Using PBE in Quantum ESPRESSO, I looked for the biaxial strain in its plane that brings the minimum direct gap of ZrHfSe2S2 (single layer) to 0.921 eV, to within 0.020 eV. I should say that runs are possible at -1, 0, +1 and +2 % and at nothing in between.

Starting at 0 %, the result was 0.703 eV. This is below the target, but a single run doesn't show which way to move. A second run at +2 % gave 0.930 eV. This result is close enough to 0.921 eV, so no further runs are needed. The search took two runs in total. Between the runs, an interpolation puts exactly 0.921 eV at about +1.92 %.